Here's a search for the strain along [110] under uniaxial stress at which TiN (rock salt) has a volume per atom of 9.504 Å³ (tolerance 0.007 Å³). All runs are MEAM, done in LAMMPS. For reference, the setup only allows runs at -0.75, 0, +0.75 and +1.5 %.

The first setting tried is 0 %, which gives 9.521 Å³. The current value is too high, and stretching a crystal usually gives it more volume. That makes -0.75 % the sensible next step. It gave 9.485 Å³. That's where the search stops, with no setting inside the tolerance. The target, 9.504 Å³, lies between what -0.75 % and 0 % give, and those two are neighbours. 0 % is the closer of the pair at 9.521 Å³, and linear interpolation puts the crossing near -0.35 %.